**Finding the shear strain between [001] and [110] that gives Mg4Se3S (Pm-3m) a target minimum direct gap**

At which shear strain between [001] and [110] does the minimum direct gap of Mg4Se3S (Pm-3m) come to 1.60 eV, within 0.01 eV? Calculations with LDA (VWN) in FLEUR answer the question. All structures use geometries that PBE relaxed beforehand. The data set contains runs at 0, +1.2, +2.4 and +3.6 % only.

Starting at +1.2 %, the calculation gives 1.68 eV.

Since the value is too high and one run gives no direction, the next run goes to 0 %. It returns 1.74 eV.

A linear estimate from the last two runs puts the target near +2.8 %. We run at +2.4 %, the closest setting available, and obtain 1.62 eV.

The value moves toward the target without reaching it. We continue to +3.6 % and obtain 1.56 eV.

No setting meets the target. The results at +2.4 % and +3.6 %, two neighbouring settings, bracket 1.60 eV, but neither lies within the tolerance. The closest is +2.4 %, with 1.62 eV, and a straight line between the two results reaches the target at about +2.8 %.